Using GPAW with PBEsol, the mean nearest-neighbour distance is calculated for one candidate at a time, to find which of 10 crystals of space group P-6 has a value of 2.46 Å, within 0.02 Å.

For every candidate, the mean atomic mass is already available, as shown below.

```json
[
  {"candidate": "Pd3Ir3Si2Ge", "mean atomic mass (u)": 114},
  {"candidate": "TaVMoP3", "mean atomic mass (u)": 70},
  {"candidate": "Y3AgTeSeS3", "mean atomic mass (u)": 75},
  {"candidate": "Ru3Mo3SiGe2", "mean atomic mass (u)": 85},
  {"candidate": "TaNb5N6", "mean atomic mass (u)": 61},
  {"candidate": "Ti3Co3SiGe2", "mean atomic mass (u)": 55},
  {"candidate": "Si3Ge3N8", "mean atomic mass (u)": 30},
  {"candidate": "Hf3Co3SiGe2", "mean atomic mass (u)": 98},
  {"candidate": "TaNbC2", "mean atomic mass (u)": 74},
  {"candidate": "Zr3Co3SiGe2", "mean atomic mass (u)": 69}
]
```

The choice of candidates was guided by a trend seen in earlier results for crystals of space group P-6: those with a higher mean atomic mass mostly have a larger mean nearest-neighbour distance.

The search starts with TaVMoP3, which gives 2.42 Å. The value is too low. The next choice is therefore TaNbC2, which has a higher mean atomic mass of 74 u, and its result is 2.16 Å. Here the rule of thumb fails, because the result for TaNbC2 moved away from the target. The mean atomic mass alone does not decide the outcome, so the search continues. Since the result is below the target, a crystal with a higher mean atomic mass is chosen next. This is Hf3Co3SiGe2, whose mean atomic mass is 98 u, and it gives 2.50 Å. The last two results give a straight line. The target lies at a mean atomic mass of about 95 u. Of the candidates left, Ru3Mo3SiGe2 is closest (85 u). It gives 2.46 Å. This result is close enough to the target of 2.46 Å, so the search ends with this crystal after four runs.